At which biaxial strain in its plane does the effective hole mass of Ge5Sn3Se4S4 (single layer) reach 0.26 mₑ, within 0.01 mₑ? We answer this with calculations using LDA in PySCF. The structures used here are not relaxed with the same method. They were relaxed earlier with PBEsol. For this question, the set of allowed settings is fixed: 0, +1, +2 and +3 %.

We start at 0 %. The result is 0.19 mₑ.

The result of the first run, made at the edge of the range of settings, was below the target. This leaves settings on one side only. Of these, +2 % is run next, with the result 0.26 mₑ. No further runs are needed, because this value is within the tolerance. In total, the search took two runs.